A volume per atom of 13.8 Å³, within 0.3 Å³, was sought among 9 crystals that contain tantalum by calculating one candidate at a time with PBE in GPAW. The mean atomic mass of each candidate is already known and is listed below.

| candidate | mean atomic mass (u) |
|---|---|
| TaC (P3m1) | 96 |
| TaNiO4 (Cmmm) | 51 |
| TaSi4C5 (Imm2) | 35 |
| TiTaAl2 (P4/mmm) | 71 |
| TaReSi4 (C2/m) | 80 |
| TaRuSb (half-Heusler) | 135 |
| TaNb2CN2 (Immm) | 68 |
| Cs4TaBiBr12 (P-3m1) | 104 |
| TaMo3As4 (P-6m2) | 96 |

In the search, use was made of the tendency, seen in earlier results for crystals that contain tantalum, of a higher mean atomic mass to go mostly with a larger volume per atom.

A value of 19.7 Å³ was obtained for the first candidate, TaRuSb.

Too high a result led to the choice of a crystal with a lower mean atomic mass, namely TaC (96 u), which yielded 14.1 Å³.

The target is met by TaC, at 14.1 Å³.